This search asks which of 12 crystals of four elements has an effective electron mass of 0.09 mₑ, within 0.02 mₑ. We calculate the effective electron mass with LDA in Quantum ESPRESSO, one candidate at a time. Before these calculations, we relax all crystal structures with PBEsol.

Earlier calculations supply these values of the band gap for the candidates:

| candidate | structure | band gap (eV) |
|---|---|---|
| Mg2ZnCd3Te6 | P31m | 1.08 |
| Al2GeSnO6 | R3 | 1.40 |
| Si2GeSnO8 | Pm | 2.28 |
| ScAlInN3 | P3m1 | 1.59 |
| MgZn6HgS8 | P3m1 | 0.96 |
| Zn3Be2Se4S | I-4m2 | 1.79 |
| AlGaCu2Se4 | I-4 | 0.41 |
| Zn6BeHgS8 | P3m1 | 1.09 |
| Li2TaSbO6 | R3 | 3.09 |
| Na2MgSeS | I2_12_12_1 | 2.28 |
| LaYAl2O6 | I-42m | 3.60 |
| BaSrZr2O6 | Pmm2 | 3.21 |

This trend holds for crystals of four elements in earlier results: as the band gap gets larger, the effective electron mass mostly gets larger. It guides which candidate comes next. First, we calculate AlGaCu2Se4 and obtain 0.06 mₑ. Too low, so we choose Mg2ZnCd3Te6, whose band gap is larger at 1.08 eV. Its result is 0.09 mₑ. The result falls within the tolerance of the target, so this crystal is the one sought, found after two runs.